The task is to find the biaxial strain in the (0001) plane at which the minimum direct gap of CsIO3 (R3m) reaches 3.885 eV, within 0.010 eV. Each run is an mBJ calculation in VASP. A prior relaxation with r2SCAN provided the crystal structures for these calculations. Calculations can be performed at -2.4, -1.6, -0.8 and 0 % only.

The first run, at 0 %, gives 3.960 eV.

With the first run at an end of the range and its value too high, only one direction is left to explore. The workflow continues with -1.6 %: 3.799 eV.

From the last two runs, a linear estimate places the target at about -0.75 %. At -0.8 %, the nearest setting available, the result is 3.882 eV.

This value is close enough to the target, and the search stops here.